# Controlling the density of HgTe (zinc blende) by share of Te replaced by Se

The question is at which share of Te replaced by Se the density of HgTe (zinc blende) reaches 7.503 g/cm³, within 0.007 g/cm³. Calculations with PBE in VASP answer it. Calculations are available only at 0, 25, 50, 75 and 100 %, so the answer must be chosen from these settings.

A first calculation at 0 % yields 7.391 g/cm³. A value below the target at the extreme first setting leaves only the settings on one side. Of these, 50 % comes next and yields 7.464 g/cm³. A straight line through the two latest results gives about 77 % for the target. The nearest available setting, 75 %, yields 7.498 g/cm³. The target of 7.503 g/cm³ is thereby reached within the tolerance, after three runs in total.